Screening of films with (11-20) faces that contain phosphorus for a given surface energy

Calculations with PET-OMAD-S in UPET are made for one candidate at a time to find which of 13 films with (11-20) faces that contain phosphorus has a surface energy of 0.711 J/m² to within 0.040 J/m². For each candidate, the mean nearest-neighbour distance from earlier calculations is as follows.

```
candidate         crystal structure   film  mean nearest-neighbour distance (Å)
GaInSbP(11-20)                  R3m  4.3 Å                                 2.45
In3AsP2(11-20)                 P3m1  4.3 Å                                 2.52
Al3GaPN3(11-20)                P3m1  6.6 Å                                 1.90
Al3As2P(11-20)                 P3m1  4.0 Å                                 2.36
Ga2InSbP2(11-20)               P3m1  4.1 Å                                 2.39
TaP(11-20)                  WC type  6.6 Å                                 2.47
Al2GaP2N(11-20)                P3m1  3.6 Å                                 2.07
AlB2AsP2(11-20)                P3m1  8.7 Å                                 2.02
AlBPN(11-20)                   P3m1  9.5 Å                                 1.72
Ba2TlPCl2(11-20)              P-6m2  6.7 Å                                 2.97
ZnIn4P4S(11-20)                 R3m  6.2 Å                                 2.45
ZnSnAsP(11-20)                  R3m  8.3 Å                                 2.43
In2SbP(11-20)                  P3m1  4.4 Å                                 2.57
```

Among films with (11-20) faces that contain phosphorus, a larger mean nearest-neighbour distance has mostly gone with a lower surface energy in earlier results, and the search uses this to choose the next candidate. Starting with Ga2InSbP2(11-20), the calculated surface energy is 0.427 J/m². Below target. The next candidate, Al3As2P(11-20), has a smaller mean nearest-neighbour distance of 2.36 Å and returns 0.726 J/m². The value agrees with 0.711 J/m² within tolerance, which identifies this crystal as the one being searched for.